**CoSi2 (fluorite): choice of strain along [111] under uniaxial stress for a target Fermi velocity**

The target is a Fermi velocity of 7.25 ×10⁵ m/s for CoSi2 (fluorite), with a tolerance of 0.01 ×10⁵ m/s. The setting varied is strain along [111] under uniaxial stress. Each run is a PBE calculation in the unnamed plane-wave code. Calculations can be run at 0, +1, +2 and +3 % and at no other settings.

The search starts at 0 %. The result there is 7.34 ×10⁵ m/s. The first run sat at the edge of the available settings. It came out too high. Settings on only one side are left to try. The run with +2 % gives 7.15 ×10⁵ m/s. The next setting comes from a straight line through the last two runs, which gives about +0.9 %. The nearest available choice is +1 %. The run there gives 7.25 ×10⁵ m/s. The result meets the target within the tolerance. No further runs are needed.